The aim here is to find the pressure for which Ga2InAsP2 (P3m1) has a density of 4.861 g/cm³, within 0.020 g/cm³, using PET-MAD-S 1.6 calculations in UPET. Runs are limited to 0, 2, 4 and 6 GPa, and no intermediate settings are available.

We begin at 0 GPa, which gives 4.737 g/cm³. So far the value is too low. It is known that pressure raises the density. The search therefore moves to 2 GPa, which gives 4.870 g/cm³. The result is within the tolerance of the target value, so no further runs are needed. From an interpolation between the runs, exactly 4.861 g/cm³ would lie near 1.86 GPa.